Search over biaxial strain in the (0001) plane for NaNbO3 (R3m): the minimum direct gap should come to 3.389 eV within 0.006 eV. Calculations: PBE+D3(BJ)-ATM+SOC, the unnamed code. Only the settings -1.5, -0.75, 0, +0.75 and +1.5 % are open for runs.

At 0 % the calculation gives 3.356 eV. Too low. One run does not show which way to go, so a second run is made at -1.5 %: 3.290 eV. From a linear estimate, the target lies at about +0.75 %. Running the nearest setting, +0.75 %: 3.388 eV. That lies close enough to the target of 3.389 eV, and the search stops here after three runs.